Using MACE-MPA-0 in MACE, we search for the strain along [100] under uniaxial stress that brings the mean nearest-neighbour distance of NbW2CN2 (Amm2) to 2.1666 Å, accepting any result within 0.0010 Å. Only the settings -3, -2, -1 and 0 % are available for runs.

Our first calculation was done at 0 %. It gives 2.1757 Å. Our current value was too high. Physics helps here: stretching a crystal usually moves its atoms apart. That fixes the side of the next setting, -2 %, and the run there gave 2.1641 Å. With the target lying between the results at -2 % and 0 %, the next setting is -1 %, and it yields 2.1697 Å. The target of 2.1666 Å lies between the results for -2 % and -1 %, which are neighbouring settings, but neither result falls within the tolerance. The closest is -2 %, at 2.1641 Å. A straight line between the two results reaches the target at about -1.6 %.